The question is at which biaxial strain in the (110) plane the minimum optical phonon frequency of InAgS2 (I-42d) reaches 24.9 cm⁻¹, within 0.4 cm⁻¹. Calculations with PBEsol in the unnamed plane-wave code answer it. Runs are available only at -3, -2, -1 and 0 %.

The first setting is 0 %. It gives 33.6 cm⁻¹. The starting setting was the most extreme one available. Its value exceeded the target. Settings on the far side do not exist, so the search moved the other way. With -2 %, the value is 28.2 cm⁻¹. The last two runs, joined by a straight line, point to about -3.2 %. The next run is at -3 %, the nearest setting. It gives 24.9 cm⁻¹. This is within the tolerance of the target, so the search stops.